Target: a lattice parameter c of 4.216 Å for Li2P3 (C2/m), within 0.010 Å. Setting: pressure. Method: PET-OMat-S+D3(BJ) in UPET 0.3.1. The available settings are limited to 0, 1.5, 3, 4.5 and 6 GPa.

The search opens with a run at 3 GPa. The result is 4.314 Å. So far the result is too high, and pressure usually shortens the lattice parameters. That points to 6 GPa, and the run there gives 4.219 Å. That falls within tolerance, which finishes the search in two runs.